This search looks for the pressure that gives ScInN2 (P4/mmm) a volume per atom of 12.155 Å³, within 0.020 Å³. Each run is a calculation with PBE in SIESTA. Runs were possible at a fixed set of values, namely 0, 1.5, 3 and 4.5 GPa.

A first run at 0 GPa returns 12.477 Å³. The value stands too high at this point. Because pressure lowers the volume per atom, the right move is clear. The search goes to 3 GPa. There it finds 12.265 Å³. Following a straight line through the last two points leads to about 4.6 GPa. The nearest setting on offer is 4.5 GPa, and it yields 12.168 Å³. That counts as a match for 12.155 Å³. The search stops after three runs.